This section asks which share of Ga replaced by In gives GaAlSb2 (P-4m2) a lattice parameter b of 6.37 Å, within 0.01 Å, and answers it with PBE calculations in CP2K. Calculations can be done at 0, 33.3, 66.7 and 100 % and at no other setting.

At 100 %, the first run gives 6.43 Å.

A value that is too high at the outermost setting leaves a single direction open. The search therefore continues with 33.3 % and obtains 6.30 Å.

By a linear estimate from the last two runs, the target lies at about 69 %. The next run is at 66.7 %, the nearest available setting, and gives 6.37 Å.

This agrees with 6.37 Å to within the tolerance, and the search is complete.